## The strain normal to the plane of ZrTi3N4 (R-3m) and the biaxial strain in the (0001) plane needed to reach a given value

Using MACE-MPA-0 in MACE 0.3.16, we search for the biaxial strain in the (0001) plane at which the strain normal to the plane of ZrTi3N4 (R-3m) equals -1.3 % to within 0.1 %. Here the choice is limited: a run can be performed at -1.6, -0.8, +0.8 and +1.6 %, and at no other setting.

Our first run is made at +0.8 % and returns -0.6 %. To correct a value that is too high, we use the fact that a crystal that is stretched in a plane usually gets thinner across it. It points to +1.6 % as the next setting, for which we find -1.3 %. The result therefore lies close enough to the target of -1.3 %, and we stop after two runs.